For Sc3Ga2N5 (I4/mmm), the aim is a lattice parameter a of 3.1173 Å, within 0.0020 Å. The share of Ga replaced by Al is varied, and each setting is calculated with PBE in the unnamed plane-wave code. Calculations are available only at 0, 25, 50, 75 and 100 %.

Starting at 25 %, the calculation returns 3.1288 Å. Since the value is too high and one run gives no trend, a further run follows at 75 %. It gives 3.1088 Å.

Drawing a straight line through the two latest points places the target near 54 %. The run is made at 50 %, the nearest available setting, and gives 3.1161 Å. The target of 3.1173 Å is thus met within the tolerance. The search ends after three runs.

Table 1 gathers the runs described in this section. Each row corresponds to one run, in the order performed.

```
share replaced (%)   a (Å)
25                  3.1288
75                  3.1088
50                  3.1161
```